Among 12 crystals that contain niobium, the one sought has an elastic constant C11 of 272.3 GPa, allowing 10.0 GPa. Its elastic constant C11 is obtained candidate by candidate with PET-MAD-S 1.6 in UPET 0.3.1. The table lists the mean nearest-neighbour distance for each candidate, known from earlier calculations.

| candidate | structure | mean nearest-neighbour distance (Å) |
|---|---|---|
| Nb4CS3 | P3m1 | 2.432 |
| NbPdGe | P4/nmm | 2.593 |
| NbGa2 | P6/mmm | 2.639 |
| TiNb2MoN4 | P3m1 | 2.178 |
| NbCu6Mo | P-6m2 | 2.576 |
| NbC | zinc blende | 2.093 |
| Ti3Nb2N5 | R-3m | 2.145 |
| Ti6NbN7 | R-3m | 2.123 |
| TaNb6 | I4/mmm | 2.870 |
| NbRe3Te4S4 | R3m | 2.495 |
| TiNbSi2 | P4/mmm | 2.545 |
| NbAl2WN4 | P3m1 | 1.918 |

Earlier results for crystals that contain niobium show that those with a larger mean nearest-neighbour distance mostly have a lower elastic constant C11. This guides the choice among the candidates.

For NbCu6Mo, the first candidate, the calculation gives 181.6 GPa.

With the result too low, NbRe3Te4S4 is chosen for its smaller mean nearest-neighbour distance of 2.495 Å. It returns 116.0 GPa.

Contrary to the rule of thumb, NbRe3Te4S4 lands further from the target. Other factors besides mean nearest-neighbour distance play a part. Since the result falls short of the target, Ti3Nb2N5 follows, its mean nearest-neighbour distance being smaller at 2.145 Å. The result is 411.4 GPa.

Since the result exceeds the target, Nb4CS3 follows, its mean nearest-neighbour distance being larger at 2.432 Å. The result is 267.9 GPa.

Here the crystal that was looked for is found, and no further candidates are needed.